## AuSn (NiAs type): strain along [0001] under uniaxial stress required for a target density

Question: at which strain along [0001] under uniaxial stress does the density of AuSn (NiAs type) reach 11.65 g/cm³, within 0.01 g/cm³? Answered by calculations with PBEsol in VASP. Runs can be set up at -1.5, -0.75, 0, +0.75 and +1.5 %. Intermediate settings are not possible.

Run 1, at -0.75 %, gives 11.68 g/cm³. So far the value is too high. The next run uses 0 %, chosen because stretching a crystal usually lowers its density. It gives 11.64 g/cm³. The target was 11.65 g/cm³, and this result is within tolerance. Done.